### Tuning the mean nearest-neighbour distance of AlN (wurtzite) through the biaxial strain in the (0001) plane

Which biaxial strain in the (0001) plane puts the mean nearest-neighbour distance of AlN (wurtzite) at 1.903 Å, allowing 0.001 Å either way? Runs with r2SCAN in VASP 6.6.1 provide the answer. Runs were possible at a fixed set of values, namely 0, +1.5, +3 and +4.5 %.

A first run at 0 % returns 1.887 Å. The value stands too low at this point. Because stretching a crystal usually moves its atoms apart, the right move is clear. The search goes to +3 %. There it finds 1.905 Å. The runs at 0 % and +3 % bracket the target. A run at +1.5 %, in between, gives 1.903 Å. That counts as a match for 1.903 Å. The search stops after three runs.